Finding the biaxial strain in the (110) plane that gives Eu3FeO (Pm-3m) a chosen density

The density of Eu3FeO (Pm-3m) is to reach 7.51 g/cm³ within 0.01 g/cm³. The biaxial strain in the (110) plane needed is found by calculations with PBE in VASP 6.6.1. Only the settings -3, -2, -1 and 0 % are available for runs.

Run 1 at -2 %: 7.41 g/cm³. The result is too low, and stretching a crystal usually lowers its density. The search therefore continues with -3 %, giving 7.51 g/cm³. The search is complete after two runs, as this result lies within tolerance.